## Picking from films that contain zinc by ionisation energy

Search among 11 films that contain zinc for an ionisation energy of 6.47 eV, tolerance 0.04 eV. Each candidate run separately with HSE06 in VASP. Structures were relaxed beforehand with a different method, PBEsol.

Earlier calculations give the band gap of each candidate. They are listed below.

| candidate | crystal structure | film | band gap (eV) |
|---|---|---|---|
| Zn3Hg2SeS4(010) | Imm2 | 7.9 Å | 1.9 |
| ZnCdHgSe3(11-20) | P3m1 | 8.4 Å | 2.1 |
| Zn3Cd2Se2S3(11-20) | R3m | 6.0 Å | 3.2 |
| Zn2CdTe2Se(11-20) | P3m1 | 6.4 Å | 2.5 |
| HgZnTe2(11-20) | P3m1 | 8.9 Å | 2.0 |
| ZnCdSe2(010) | Cm | 8.3 Å | 2.8 |
| Mg2Zn2TeSe3(11-20) | – | 8 Å, Te at the surface | 3.2 |
| ZnHgS2(11-20) | – | 8 Å, S at the surface | 2.4 |
| Ca2ZnN2(110) | I4/mmm | 10.0 Å | 1.9 |
| CdZnS2(11-20) | R3m | 7.9 Å | 3.1 |
| ZnSnAs2(110) | I-42d | 4.1 Å | 1.5 |

Among films that contain zinc, earlier results link a larger band gap to a higher ionisation energy in most cases. The choice follows this. Started with Zn3Hg2SeS4(010). Got 5.85 eV. This is below the target, so a crystal with a larger band gap is next: ZnHgS2(11-20), with 2.4 eV. It gives 6.48 eV. That matches the target of 6.47 eV. This is the crystal we looked for.